This section records a search for the biaxial strain in the (11-20) plane that brings the minimum direct gap of Mg5HgSe2S4 (P3m1) to 2.140 eV, with a tolerance of 0.007 eV. All runs use B1WC in VASP. The structures used had previously been relaxed with HSE06. Calculations are available only at the following settings: -4.5, -3, -1.5 and 0 %.

At 0 %, the first run yields 2.220 eV.

The search proceeds to -1.5 % and obtains 2.188 eV. This follows from the first run, made at the edge of the range, having returned too high a value, which left only one side to explore.

The change was in the right direction but too small. Going on to -3 % gives 2.141 eV.

That is close enough to 2.140 eV, and no further runs are made. In total three runs were needed.